At which strain along [0001] under uniaxial stress does the minimum direct gap of Zn2Cd5HgSe8 (P3m1) reach 0.202 eV, within 0.005 eV? This is determined by calculations with PBE in GPAW. No settings other than -2, -1, 0 and +1 % were considered in the calculations.

First, a run at −1 % is performed, giving 0.233 eV. The result lies above the target. To find the direction, a second run is performed at 0 %, which yields 0.199 eV. The deviation from the target is within the tolerance. The search was therefore closed. By interpolation between the runs, a value of exactly 0.202 eV corresponds to about −0.09 %.